Here we have 8 crystals that contain molybdenum, and we want the one whose formation energy is -0.4880 eV/atom, give or take 0.0200 eV/atom. The formation energy of each candidate gets calculated with PBEsol in GPAW, one after the other.

So we start from what earlier calculations give for the volume per atom of each candidate:

```
candidate              volume per atom (Å³)
TaMoSi2Ge2 (C2/m)                     14.64
TaMo2Si5Ge (Cm)                       13.95
PtWMo2 (P4/mmm)                       15.19
PdMoSi (half-Heusler)                 16.75
TaReMoP3 (Amm2)                       14.48
WMoSiGe3 (Amm2)                       14.50
TiMoC2 (Pmm2)                         10.34
Ta2NbMoC4 (C2/m)                      10.77
```

So for crystals that contain molybdenum, earlier results say the volume per atom and the formation energy mostly rise together. A larger volume per atom tends to mean a higher formation energy, and we pick on that basis.

First up is TaMoSi2Ge2, at -0.3772 eV/atom. That is too high, so a crystal with a smaller volume per atom comes next: TaMo2Si5Ge, with a volume per atom of 13.95 Å³. It gives -0.4892 eV/atom. This is the crystal that meets -0.4880 eV/atom, and we stop.